### Identification of a crystal with a target elastic constant C33 among crystals that contain carbon

The aim was to find which of 13 crystals that contain carbon has an elastic constant C33 of 83 GPa to within 20 GPa. Candidates were calculated one after another with MACE 0.3.16 at the MACE-MPA-0 level. Values of the formation energy are available from earlier calculations for all candidates and are collected in the following table.

\begin{tabular}{lr}
\hline
candidate & formation energy (eV/atom) \\
\hline
Ca3ZrAs2C (P-6m2) & -0.504 \\
Hf5MoC4 (P-3m1) & -0.577 \\
Ta2C (P-31m) & -0.587 \\
ZrHfWC (P-6m2) & -0.282 \\
Na4Tl2SeC (R-3m) & 0.155 \\
Ge2Sn5C3 (R3m) & 0.522 \\
TaSiC2 (R3m) & 0.048 \\
Al2Fe6C (P4/mmm) & -0.200 \\
Ta3Nb3CN2 (P3m1) & -0.751 \\
MnBC (P-6m2) & -0.016 \\
HfTaWC (P-6m2) & -0.245 \\
HfTaC2 (P4/mmm) & -0.871 \\
Ti5C2N3 (I4/mmm) & -1.437 \\
\hline
\end{tabular}

Among crystals that contain carbon, a higher formation energy has been found in earlier results to go mostly with a lower elastic constant C33, and the selection was guided accordingly.

A value of 270 GPa was obtained for the first candidate, HfTaWC. A crystal with a higher formation energy was required, since the result was too high. For TaSiC2, with 0.048 eV/atom, the calculation yielded 227 GPa. Since the value exceeded the target, Ge2Sn5C3, with a higher formation energy of 0.522 eV/atom, was calculated next, yielding 85 GPa. The target is met by Ge2Sn5C3, with a value of 85 GPa, after three runs.